Which of 10 cadmium-doped crystals gives a substitution energy of 1.561 eV? We accept results within 0.060 eV. Calculations use PBE in the unnamed code, one candidate at a time.

Earlier calculations cover the distance to the site's neighbours of each candidate. The values are collected in this table.

```
candidate	crystal structure	defect	mean distance to neighbours (Å)
Mn3PdTe4	C2/m	Cd-doped, cell of 32 atoms	3.008
Al10WMo	P312	Cd-doped, cell of 48 atoms	2.843
AlGa3As2P2	Cm	Cd-doped, cell of 32 atoms	2.558
In3SbAs2	Pm	Cd-doped, cell of 24 atoms	2.708
Ga4In2Sb5P	Pm	Cd-doped, cell of 24 atoms	2.772
Li2TaNbO6	R3	Cd-doped, cell of 40 atoms	2.362
Mg2AgPd	Cmmm	Cd-doped, +1.2% biaxial strain in the (110) plane, cell of 32 atoms	3.096
CuInS2	P6_3/mmc	Cd-doped, cell of 32 atoms	2.332
Sc4In3N7	C2/m	Cd-doped, cell of 28 atoms	2.407
AlTlAsP	R3m	Cd-doped, cell of 32 atoms	2.565
```

We pick candidates using earlier results for cadmium-doped crystals. In that group, a larger distance to the site's neighbours mostly means a lower substitution energy.

1. The search begins with Cd-doped AlTlAsP, which gives −0.382 eV.
2. Too low. We move to a smaller distance to the site's neighbours and try Cd-doped Li2TaNbO6 (2.362 Å). The result is 3.881 eV.
3. From a linear estimate, the target sits at a distance to the site's neighbours of about 2.472 Å. Cd-doped Sc4In3N7 (2.407 Å) is the closest candidate left. We get 1.558 eV.

The result is close enough to the target. So this crystal is the one we wanted.